Share of Sn replaced by Ge required for a specified volume per atom in SnO2 (rutile)

Target: a volume per atom of 10.71 Å³ for SnO2 (rutile), tolerance 0.10 Å³. Variable: share of Sn replaced by Ge. Calculations: rigid-ion Morse in LAMMPS 22 Jul 2025. Calculations can be carried out for 0, 25, 50, 75 and 100 % only, and at no other setting.

Starting at 0 %, the calculation gives 11.97 Å³. The extreme setting used first gave a value above the target, so the search continues on one side only, with 50 %. The result is 10.69 Å³. The target of 10.71 Å³ is met within tolerance, and the search stops here.